Using PBEsol in CP2K, I searched for the pressure at which HfZn2SnO6 (R3) has a lattice parameter c of 13.685 Å, with a tolerance of 0.030 Å. The calculations were limited to the settings 0, 4, 8 and 16 GPa. Any answer therefore refers to one of these values rather than to a point in between.

A first run was made at 8 GPa, and the result is 13.936 Å. It is known that pressure usually shortens the lattice parameters. As the result up to this point was too high, this pointed towards 16 GPa, which gave 13.682 Å. Since this is within the tolerance, the search stopped at this point, having taken two runs. Interpolation between the runs places exactly 13.685 Å at about 15.91 GPa.